Among 13 crystals that contain nitrogen, a crystal with a shear modulus of 86.05 GPa (tolerance 6.00 GPa) is sought. Each candidate is calculated separately with r2SCAN in the unnamed code.

Earlier calculations give the following values of formation energy for the candidates.

```
candidate   structure  formation energy (eV/atom)
Si2PbN4         I-42d                       −0.40
Ta2MoN3         P-6m2                       −0.99
Al2PN            P3m1                       −0.81
Zr5HfAl2N2       Amm2                       −1.10
TaN           WC type                       −1.33
Ti2MoN3        I4/mmm                       −1.36
MgWN2        P6_3/mmc                       −1.08
Ta6CN2           P312                       −0.94
Si5GeN8           I-4                       −1.00
Ta2Mo2CN        I-4m2                       −0.49
AlIn3As3N        P3m1                       −0.21
Nb3MoN4         P-6m2                       −1.03
Ti2NbCN2         P3m1                       −1.47
```

Among crystals that contain nitrogen, a higher formation energy has mostly gone with a lower shear modulus in earlier results. The next candidate is chosen on this basis.

Starting with AlIn3As3N, the calculation yields a shear modulus of 31.01 GPa. Since the value falls short of the target, the search moves to a lower formation energy. Ta2Mo2CN, at −0.49 eV/atom, gives 155.17 GPa. From a linear estimate, the target corresponds to a formation energy near −0.33 eV/atom. Si2PbN4, with −0.40 eV/atom, is the nearest remaining choice and gives 88.44 GPa. This crystal is the one sought, and the search ends.